I search 12 crystals that contain selenium for a Debye temperature of 154.6 K ± 4.0 K, calculating one candidate after another with PET-OMat-S in UPET.

For guidance, here is the mean atomic mass of each candidate, known beforehand.

```
candidate      structure  mean atomic mass (u)
Mg2HgSe2S          I-4m2                    73
Cd5Te2Se2S            Cm                   101
Cd3TeSeS            P3m1                    96
Ga4Ag2As2Se3S         C2                    76
Hg4TeSeS2           Pmm2                   134
Cs5AgSe3           P-62m                   112
SnPb5Se3S3          C2/m                   124
InAgSeS               Cc                    83
FeSe           rock salt                    67
Mg4Hg4Se3S5          R3m                    81
CdHg5Se6              Pm                   132
Y2Se3               Immm                    83
```

Among crystals that contain selenium, a higher mean atomic mass has mostly gone with a lower Debye temperature in earlier results. This guides which candidate I try next. First, Ga4Ag2As2Se3S: 243.3 K. The result is above the target. Next is SnPb5Se3S3, whose mean atomic mass is higher at 124 u. It gives 199.2 K. That is too high, so I turn to a crystal with a higher mean atomic mass: Hg4TeSeS2, at 134 u. It gives 134.4 K. A straight line through the last two results puts the target at a mean atomic mass of about 131 u. Of those left, CdHg5Se6 comes nearest (132 u), and it gives 152.1 K. That puts it within the tolerance of the target, so this is the crystal sought, found after four runs.